I want to find, among 16 crystals that contain arsenic, one with an effective electron mass of 0.305 mₑ, within 0.020 mₑ. I compute the candidates one after another with r2SCAN in the unnamed plane-wave code. The table below lists the band gap of each candidate, taken from earlier calculations.

```
candidate    structure  band gap (eV)
Al3AsP2           P3m1          1.708
Ga7As6P             R3          1.155
InAsO4            Cmmm          0.775
Ga4In4As3P5       Amm2          1.004
Ga6Sb2AsP3          Pm          0.539
Ga4In2As3P3         Cm          1.119
AlGaInAs3           Cc          1.124
SrMg2AsP          P4mm          2.030
Ba2TaAsO6        Fm-3m          2.612
Li2TaAsO6           R3          3.499
Mg2GeSnAs4         I-4          1.105
Al3In2AsP4         R3m          1.700
Al2AsP            Ima2          1.618
Al2InAsP2         P3m1          1.712
Ge2As2O         Cmc2_1          1.064
Al2SbAs           Pmm2          1.306
```

Earlier results for crystals that contain arsenic show that those with a larger band gap mostly have a larger effective electron mass. I use this to guide the choice of the next candidate.

I start with InAsO4. Its effective electron mass comes out as 0.199 mₑ.

Since the result falls short of the target, I choose Ga7As6P, with a larger band gap of 1.155 eV. It yields 0.062 mₑ.

The result for Ga7As6P moved away from the target, against the rule of thumb. The band gap is clearly not all that counts. I continue the search. With the result below the target, I go to a larger band gap and calculate SrMg2AsP (2.030 eV). It gives 0.371 mₑ.

A straight line through the last two results puts the target at a band gap of about 1.843 eV. Among the remaining candidates, Al2InAsP2 comes nearest (1.712 eV). It gives 0.348 mₑ.

The value is above the target. I move to Al2AsP, whose band gap is smaller (1.618 eV), and obtain 0.304 mₑ.

That matches the target of 0.305 mₑ within the tolerance, and I stop after five runs.